Searching crystals that contain silicon for a chosen minimum direct gap

Using VASP with SCAN, the minimum direct gap is calculated for one candidate at a time, to find which of 12 crystals that contain silicon has a value of 3.41 eV, within 0.10 eV. The crystal structures used here had been relaxed beforehand with a different method, PBE. The table below lists the known mean atomic mass for each of the candidates.

| candidate | structure | mean atomic mass (u) |
|---|---|---|
| HfSiGeSe6 | P2 | 83.67 |
| SiGeSn2O8 | Cmm2 | 38.84 |
| Si2GeN4 | Pm | 26.40 |
| Si7Ge | Pm | 33.65 |
| Zn4Si2GeSnN8 | P1 | 38.82 |
| ZrSi2PbO8 | Pmmm | 40.22 |
| Li2CdSiO4 | C222_1 | 27.30 |
| HfSiN2O | Cm | 50.12 |
| MgSiO3 | C2/c | 20.08 |
| ZrHfSi2O8 | C222 | 37.82 |
| Mg2SiSnO6 | R3 | 29.14 |
| TiPtSi | half-Heusler | 90.34 |

Among crystals that contain silicon, the minimum direct gap has mostly been found to decrease as the mean atomic mass becomes higher in earlier results, so this helped decide which candidate to try next.

For the first candidate, MgSiO3, the calculated minimum direct gap is 5.24 eV. The result lies above the target, so HfSiN2O is tried next, as its mean atomic mass is higher (50.12 u). It gives 3.45 eV. Since this lies within the tolerance, this crystal is the one being searched for.